## Which biaxial strain in the (0001) plane gives Ti3CN2 (P-3m1) the volume per atom I want

The question here is which biaxial strain in the (0001) plane gives Ti3CN2 (P-3m1) a volume per atom of 9.98 Å³, within 0.01 Å³. I calculated it with PBE in the unnamed plane-wave code. Runs are possible at 0, +0.5, +1 and +1.5 % and at no other settings.

Starting at 0 %, I get 9.78 Å³. The result so far is too low. Since stretching a crystal usually gives it more volume, I moved to +1 %, which gives 9.92 Å³.

From a linear estimate over the last two runs, the target should be near +1.43 %. The nearest setting I can use is +1.5 %: 9.99 Å³. That is within the tolerance, so the search ends here.